**Volume per atom search among crystals of space group Immm that contain oxygen**

Task: find which of 13 crystals of space group Immm that contain oxygen has a volume per atom of 12.205 Å³, within 0.080 Å³. Volume per atom calculated one candidate at a time with r2SCAN+D3(BJ)-ATM in the unnamed plane-wave code. Listed below: candidates and mean atomic mass (known beforehand).

```
candidate      mean atomic mass (u)
Ir3WO8                        74.04
Zr4NbO10                      41.19
HfTi3O8                       37.51
Ti3WO8                        37.95
Si3SnO8                       27.58
Ru3WO8                        51.25
Zr4TiO10                      38.18
Mg3Cd2O5                      37.77
Zr4GeO10                      39.83
Zr4HfO10                      46.89
ZrHf2Si4SnO16                 38.97
Hf3WO8                        70.61
WSi3O8                        33.01
```

The choice of candidates relies on earlier results for crystals of space group Immm that contain oxygen, in which a higher mean atomic mass has mostly come with a larger volume per atom. Began with ZrHf2Si4SnO16, which gives 10.063 Å³. Below target, so higher mean atomic mass next: Hf3WO8, mean atomic mass 70.61 u, gives 12.213 Å³. This crystal fits. No further candidates checked.